### Tuning the lattice parameter a of BaHfTi2O6 (R32) by pressure

At which pressure does the lattice parameter a of BaHfTi2O6 (R32) come to 5.5188 Å, within 0.0030 Å? Calculations with PBEsol in VASP are used to answer this. Only the following settings can be computed: 0, 3, 6 and 9 GPa.

The first run, at 0 GPa, gives 5.5818 Å. The last result is too high. Given that pressure usually shortens the lattice parameters, the search moves to 6 GPa. This setting yields 5.5384 Å. The last two runs define a straight line that meets the target at about 8.7 GPa. Running at the nearest available setting, 9 GPa, gives 5.5187 Å. This meets the target within the tolerance. The search ends after three runs.